## Biaxial strain in the (11-20) plane needed for a given density in SiGe6Sn5 (P3m1)

Goal: find the biaxial strain in the (11-20) plane at which the density of SiGe6Sn5 (P3m1) reaches 5.42 g/cm³, within 0.01 g/cm³. Calculations with MS2 in VASP. Only -3, -2, -1 and 0 % are open for calculation.

The first calculation, at 0 %, returns 5.35 g/cm³. As stretching a crystal usually lowers its density, a value that is too low calls for a step toward −2 %. That run gives 5.50 g/cm³. The last two runs put the target at about −0.9 % on a straight line. The closest setting, −1 %, gives 5.42 g/cm³. This result is close enough to 5.42 g/cm³, and the search ends.